At which biaxial strain in the (111) plane does the band gap of InP (zinc blende) reach 1.071 eV, within 0.010 eV? This is determined by calculations with r2SCAN in GPAW. Calculations can be carried out at -1, 0, +1 and +2 % and at no other settings.

At 0 %, 1.030 eV is obtained.

Below target. To learn the direction, +1 % is tried next: 0.878 eV.

Since the last step was in the wrong direction, the next run is at -1 %: 1.067 eV.

This is within the tolerance, and the search ends.